Goal: a maximum gap near the Fermi level of 1.6 eV, to within 0.1 eV. The candidates are 11 bismuth-doped crystals. r2SCAN calculations in VASP 6.6.1 are run for one at a time.

Below is the change in volume per atom of each candidate, taken from earlier calculations.

| candidate | crystal structure | defect | change in volume (%) |
|---|---|---|---|
| Hf3SnO8 | Immm | Bi-doped, cell of 24 atoms | 2.8 |
| Al3Ga4As7 | R3m | Bi-doped, cell of 42 atoms | 1.6 |
| ZnSnO3 | R32 | Bi-doped, cell of 40 atoms | 4.3 |
| Na3Sb | P6_3/mmc | Bi-doped, cell of 24 atoms | 0.6 |
| CdSe | zinc blende | Bi-doped, cell of 32 atoms | 2.7 |
| MgTe | NiAs type | Bi-doped, cell of 48 atoms | 0.4 |
| ZnAlGaS4 | I-4 | Bi-doped, cell of 35 atoms | 4.8 |
| SnSiO4 | P2_1 | Bi-doped, cell of 24 atoms | 3.0 |
| Mg2SeS | P3m1 | Bi-doped, cell of 32 atoms | 3.2 |
| Si3Ge5Sn2 | Imm2 | Bi-doped, cell of 30 atoms | 3.7 |
| SiC | P6_3mc | Bi-doped, cell of 32 atoms | 4.5 |

For bismuth-doped crystals, earlier results help. When the change in volume per atom is larger, the maximum gap near the Fermi level is mostly larger as well. The choice follows this trend.

1. Candidate one is Bi-doped CdSe. Its calculated maximum gap near the Fermi level is 1.2 eV.
2. That is too low. So a crystal with a larger change in volume per atom comes next: Bi-doped Si3Ge5Sn2, whose change in volume per atom is 3.7 %. It gives 0.3 eV.
3. This goes against the rule of thumb. Bi-doped Si3Ge5Sn2 moved the result away from the target. Other factors matter besides change in volume per atom. The search continues. To raise the result, we choose a crystal with a larger change in volume per atom, Bi-doped SiC at 4.5 %, which gives 1.6 eV.

That is close enough to 1.6 eV. The search ends after three runs.